**Finding a target maximum gap near the Fermi level among gold-doped crystals**

Which of 9 gold-doped crystals has a maximum gap near the Fermi level of 0.93 eV, within 0.04 eV? We calculate the maximum gap near the Fermi level with PBE in GPAW, one candidate at a time.

Earlier calculations give the distance to the site's neighbours of each candidate:

| candidate | crystal structure | defect | mean distance to neighbours (Å) |
|---|---|---|---|
| ZnTe | zinc blende | Au-doped, cell of 32 atoms | 2.73 |
| ZnS | P6_3mc | Au-doped, cell of 32 atoms | 2.47 |
| ZnBeSe2 | I-42d | Au-doped, cell of 32 atoms | 2.59 |
| ZnCd3Se4 | P-43m | Au-doped, cell of 32 atoms | 2.62 |
| TiPtSi | half-Heusler | Au-doped, cell of 24 atoms | 2.61 |
| PbF2 | Pnma | Au-doped, cell of 24 atoms | 2.55 |
| PbIF | – | Au-doped, sheet, cell of 24 atoms | 2.80 |
| ZnSe | zinc blende | Au-doped, cell of 32 atoms | 2.59 |
| Zn5SeS4 | R3m | Au-doped, cell of 30 atoms | 2.51 |

We use a trend from earlier results. In gold-doped crystals, the maximum gap near the Fermi level is mostly smaller when the distance to the site's neighbours is larger.

1. For Au-doped ZnCd3Se4, the first candidate, the maximum gap near the Fermi level is 0.31 eV.
2. This is too low. So the next crystal should have a smaller distance to the site's neighbours. We take Au-doped Zn5SeS4, with distance to the site's neighbours 2.51 Å. It gives 1.25 eV.
3. A straight line through the last two results puts the target at a distance to the site's neighbours of about 2.55 Å. Of the remaining candidates, Au-doped PbF2 comes nearest (2.55 Å). It gives 2.32 eV.
4. This is further from the target, not closer. So distance to the site's neighbours does not explain everything. The search continues after Au-doped PbF2. Since the result is too high, we choose a crystal with a larger distance to the site's neighbours. This is Au-doped TiPtSi, at 2.61 Å. Its result is 0.90 eV.

The result is within the tolerance of the target. We have found the crystal.